Which pressure gives ZrCo6SiGe5 (P6mm) the wanted lattice parameter c

This entry tracks a search over pressure for ZrCo6SiGe5 (P6mm). The target is a lattice parameter c of 7.670 Å within 0.004 Å, and each run uses PBEsol in GPAW. Only 0, 2.5, 5 and 10 GPa are available as settings for the runs.

At 0 GPa, the first calculation returns 7.690 Å. With the value too high and the fact that pressure usually shortens the lattice parameters, 2.5 GPa is the next setting to run. It yields 7.668 Å. Close enough to 7.670 Å. Done after two runs. Between the runs, interpolation places the exact target of 7.670 Å at about 2.27 GPa.